## C (diamond): adjusting thickness of a hydrogen-capped film with (111) faces to reach a set ionisation energy

At what thickness of a hydrogen-capped film with (111) faces does C (diamond) have an ionisation energy of 4.068 eV, within 0.030 eV? HSE06 runs in VASP 6.6.1 are used to find out. The crystal structures were relaxed beforehand with PBEsol. Runs are possible only at 4.1, 8.2, 12.3 and 16.4 Å.

Starting at 12.3 Å yields 4.152 eV.

Too high so far. With a single point the direction is unknown, so 16.4 Å is tried next, giving 4.081 eV. This lies within the tolerance. Done in two runs.